Which of 11 films with (100) faces has a minimum direct gap of 0.67 eV, within 0.10 eV? The minimum direct gap is calculated with LDA in CP2K, one candidate at a time.

The mean nearest-neighbour distance of every candidate is already known from earlier calculations. The table lists these values.

| candidate | crystal structure | film | mean nearest-neighbour distance (Å) |
|---|---|---|---|
| Al3AsP2(100) | Pmn2_1 | 5.9 Å | 2.34 |
| MgZnGe3O8(100) | – | 10 Å, Zn at the surface | 1.87 |
| CaSO4(100) | Cmcm | 7.0 Å | 1.62 |
| GeSnTe2(100) | – | 12 Å, Sn at the surface | 2.85 |
| ZnCd4Se2S3(100) | Imm2 | 6.2 Å | 2.42 |
| AlGaInN3(100) | P2_1 | 9.8 Å | 1.89 |
| TiO2(100) | Pbcn | 4.5 Å | 1.78 |
| Sn2SeS(100) | Pmn2_1 | 4.1 Å | 2.64 |
| Sc2GeS4(100) | I-4m2 | 7.8 Å | 2.44 |
| BSbO4(100) | I-4 | 9.6 Å | 1.52 |
| ZrO2(100) | P4_2/nmc | 7.2 Å | 2.00 |

Earlier results hold a useful trend for films with (100) faces. Their minimum direct gaps mostly fall as their mean nearest-neighbour distances rise, so a larger mean nearest-neighbour distance points to a smaller minimum direct gap, and this guides the choice.

The first candidate is ZnCd4Se2S3(100), with a minimum direct gap of 1.70 eV. This is too high, so the next candidate has a larger mean nearest-neighbour distance: Sn2SeS(100), at 2.64 Å. It gives 0.93 eV. A straight line through the last two results puts the target at a mean nearest-neighbour distance of about 2.71 Å. Of the remaining candidates, GeSnTe2(100) comes nearest, at 2.85 Å, and gives 0.37 eV. The search ends without a match. From the results so far and the rule that guided the search, the wanted crystal should have a mean nearest-neighbour distance between 2.64 Å and 2.85 Å. None of the untried candidates falls in that range. The closest result is that of Sn2SeS(100), with 0.93 eV.